**Finding the thickness of a film with (110) faces that gives AlP (zinc blende) the minimum direct gap we want**

The question here is at which thickness of a film with (110) faces the minimum direct gap of AlP (zinc blende) reaches 1.6 eV, within 0.1 eV. We'll answer it with PBE calculations in VASP 6.6.1. The runs are limited to 5.8, 9.7, 13.6 and 17.5 Å, with nothing in between.

We start at 13.6 Å and get 1.4 eV. We're under the target. To see which way things go, we try 5.8 Å, and that gives 0.6 eV. Wrong direction, so we go the other way, to 17.5 Å, and get 1.6 eV. That's within the tolerance of the target, so we can stop here.